Runs with SevenNet-l3i5 in SevenNet are used to find the biaxial strain in the (100) plane at which HfTiCN (P4/mmm) reaches a mean nearest-neighbour distance of 2.174 Å. A deviation of up to 0.003 Å is accepted. Runs are possible only at -2.4, -1.6, -0.8 and 0 %.

We start at -0.8 %. The result is 2.190 Å. The current value is too high. The next setting follows from physics, because stretching a crystal usually moves its atoms apart. We choose -1.6 %. It yields 2.172 Å. This is close enough to the target of 2.174 Å. The search is complete.